The question is which of these 12 crystals that contain yttrium has a density of states near the Fermi level of 0.584 states/eV per atom, within 0.030 states/eV per atom. The density of states near the Fermi level is calculated with PBE in GPAW 26.7.0, one candidate at a time. These runs start from structures that had already been relaxed with PBEsol.

The table below gives the known mean atomic mass of each candidate.

```
candidate          mean atomic mass (u)
YNbB4 (Pmmm)                       37.5
YTaB4 (Pmmm)                       52.2
Y6ZnInC2 (P4/mmm)                  73.8
Y2AlRe2Sb (Amm2)                  116.5
YNi2P2 (I4/mmm)                    53.6
YSc2N3 (P-3m1)                     36.8
YFe5 (P6/mmm)                      61.4
YFeNiSi2 (I-4m2)                   51.9
YB2C2 (P4/mbm)                     26.9
YPd2Si2 (I4/mmm)                   71.6
YAg2Te2F (Cmmm)                    96.5
YAg2P2 (I4/mmm)                    73.3
```

The choice follows a trend seen in earlier results for crystals that contain yttrium: those with a higher mean atomic mass mostly have a higher density of states near the Fermi level as well.

First up is YNbB4. Its density of states near the Fermi level comes out at 0.133 states/eV per atom.

Since the value falls short, a candidate with a higher mean atomic mass comes next. That is Y6ZnInC2 (73.8 u), which gives 0.833 states/eV per atom.

The straight line through the two most recent results crosses the target at a mean atomic mass of about 60.9 u. YFe5, at 61.4 u, is the closest candidate left and gives 0.861 states/eV per atom.

Against the rule of thumb, YFe5 took the value further from the target. Clearly the mean atomic mass does not decide everything, and the search continues. To bring the value down, the next candidate has a lower mean atomic mass: YFeNiSi2 (51.9 u). The result is 0.590 states/eV per atom.

This is close enough to 0.584 states/eV per atom, and the search ends here after four runs.